A search of crystals that contain beryllium by bulk modulus

This section searches 12 crystals that contain beryllium for one with a bulk modulus of 213.69 GPa. A deviation of 6.00 GPa is allowed. Each candidate is calculated separately with PET-OMAD-S in UPET. We begin with known values. The following table gives the volume per atom of each candidate from earlier calculations.

```
candidate       structure  volume per atom (Å³)
Zn3Be2Hg3S8          P3m1                  20.0
ScBe5              P6/mmm                  10.3
ZnBe5              P6/mmm                   9.2
Zn3Be2Te3Se2          R3m                  23.4
HfBe5              P6/mmm                  10.1
NaBe2Ge2           P4/nmm                  15.2
Be5CdTe3S3           P3m1                  19.5
Be2PtRu            P4/mmm                  10.8
ZnBeS2              P-4m2                  16.6
BeAg2SiS4              P1                  18.6
BeO           zinc blende                   6.9
BeCd2Se3            I-4m2                  24.0
```

Earlier results for crystals that contain beryllium show a trend. Those with a larger volume per atom mostly have a lower bulk modulus. We use this to guide the choice.

The first candidate is ZnBe5. Its bulk modulus comes out as 105.26 GPa. Since the value is too low, the search moves to a smaller volume per atom. The next candidate is BeO, with 6.9 Å³. It gives 209.33 GPa. The target of 213.69 GPa is met within the tolerance. The search over crystals took two runs.